## Picking a crystal by Debye temperature from crystals that contain selenium

Question: which of the 10 crystals that contain selenium has a Debye temperature of 187.0 K, within 10.0 K? I calculate the Debye temperature with PBEsol in GPAW, one candidate at a time.

The mean atomic mass of each candidate, known before the search:

```json
[
  {"candidate": "MgCd2HgSe4 (I-42m)", "mean atomic mass (u)": 96},
  {"candidate": "ZnWSe4 (P2/c)", "mean atomic mass (u)": 94},
  {"candidate": "Ca4SeO3 (Pm-3m)", "mean atomic mass (u)": 36},
  {"candidate": "MgSe (zinc blende)", "mean atomic mass (u)": 52},
  {"candidate": "ZrSeO (P4/nmm)", "mean atomic mass (u)": 62},
  {"candidate": "SnPbSeS (Pmm2)", "mean atomic mass (u)": 109},
  {"candidate": "Ca3SeO2 (P-3m1)", "mean atomic mass (u)": 39},
  {"candidate": "Cd2TeSe (R3m)", "mean atomic mass (u)": 108},
  {"candidate": "Li2AlInSe4 (I-4)", "mean atomic mass (u)": 59},
  {"candidate": "Na2Zn2SeC (P4mm)", "mean atomic mass (u)": 45}
]
```

My choice follows earlier results for crystals that contain selenium, in which a higher mean atomic mass mostly came with a lower Debye temperature.

I begin with Cd2TeSe and get 171.2 K. Below target, so I go to ZnWSe4, with a lower mean atomic mass of 94 u, and get 185.2 K. It matches 187.0 K within the tolerance, so this is the crystal I wanted.